**Effective hole mass screening of crystals that contain caesium against a target value**

Which of 10 crystals that contain caesium has an effective hole mass of 1.086 mₑ, within 0.100 mₑ? To answer this, candidates are calculated one after another using PBEsol in VASP. The band gap of each candidate is known from earlier calculations and is listed below.

| candidate | band gap (eV) |
|---|---|
| Cs2Mg2SbP (P4mm) | 0.918 |
| Cs2S3N2O3 (Pm) | 1.061 |
| Cs2Sn2BrCl5 (I4/mmm) | 0.400 |
| Cs2AgAuBr5Cl (Fmm2) | 0.424 |
| Cs2SnAs2 (Ibam) | 0.852 |
| CsCSN (Pnma) | 4.199 |
| CsAgPb2I6 (P4/mmm) | 0.552 |
| Cs3RbLi2In2I12 (R3m) | 0.993 |
| CsKPb2I6 (P4/mmm) | 1.199 |
| CsK3Se6 (Cm) | 0.710 |

In earlier work on crystals that contain caesium, those with a larger band gap were mostly found to have a larger effective hole mass. Candidates are picked with this in mind.

1. The search starts with CsK3Se6, which gives 1.373 mₑ.
2. With the value above the target, a candidate with a smaller band gap is needed, and Cs2AgAuBr5Cl (0.424 eV) gives 0.252 mₑ.
3. A straight line through the two most recent results gives an estimated band gap of 0.637 eV for the target. CsAgPb2I6, whose band gap of 0.552 eV is the nearest available, gives 0.719 mₑ.

No crystal meeting the requirement was identified. The results gathered so far, together with the selection rule, indicate a band gap in the range 0.552 eV to 0.710 eV. There is no untried candidate in that range. Of the crystals examined, CsK3Se6 came nearest, at 1.373 mₑ.